# Selecting among crystals of four elements by longitudinal speed of sound

The aim is to find, among 14 crystals of four elements, a crystal whose longitudinal speed of sound comes to 7.4 km/s within 0.2 km/s. The longitudinal speed of sound of one candidate at a time is calculated with PET-OMat-S in UPET. Earlier calculations give the volume per atom of each candidate, and these values are listed in the following table.

\begin{tabular}{lrr}
\hline
candidate & structure & volume per atom (Å³) \\
\hline
GaIn2SbN2 & Imm2 & 19.5 \\
Ca2Hg2SbAs & P4mm & 31.5 \\
BaZrFe2O6 & P4/mmm & 12.1 \\
FeCoNi4Pt3 & Cm & 12.6 \\
Zr4Co4BiSb3 & P-43m & 19.2 \\
Ta2Mo4CN5 & P3m1 & 10.4 \\
Ti4MoCN4 & R3m & 9.8 \\
LuGaIn2O6 & P-6m2 & 13.2 \\
GeSn2Te2Se & P3m1 & 30.0 \\
NaLiIn2Se4 & C222\_1 & 30.8 \\
Ta3Nb2VN6 & P-6 & 11.3 \\
ZrCu2PbTe4 & Pm & 28.0 \\
MgAu2SiS4 & Pmn2\_1 & 23.4 \\
HfTiNbN3 & Imm2 & 10.9 \\
\hline
\end{tabular}

In earlier results for crystals of four elements, a lower longitudinal speed of sound mostly appears together with a larger volume per atom, and the search used this relation to decide which candidates to calculate. The search begins with HfTiNbN3, and the calculation gives 6.8 km/s. Being below the target, this calls for a smaller volume per atom. The next candidate is therefore Ti4MoCN4, whose volume per atom of 9.8 Å³ leads to 8.8 km/s. The result is too high. A crystal with a larger volume per atom is chosen next, namely Ta2Mo4CN5, with 10.4 Å³, and the calculation gives 7.3 km/s. This crystal is therefore the one the search was looking for, found after three runs.